At which pressure does the effective hole mass of SrTa2Bi2O9 (I4/mmm) come to 1.444 mₑ, within 0.005 mₑ? We answer this with PBEsol calculations in VASP. The settings we can compute are limited to 0, 2, 4 and 6 GPa.

To begin with, we calculate at 0 GPa and get 1.520 mₑ.

A first run at the outermost setting gave a value that was too high. The only way to go from there is toward the other end, so we tried 4 GPa next and got 1.446 mₑ. This meets the target of 1.444 mₑ within the tolerance, so no further runs are needed.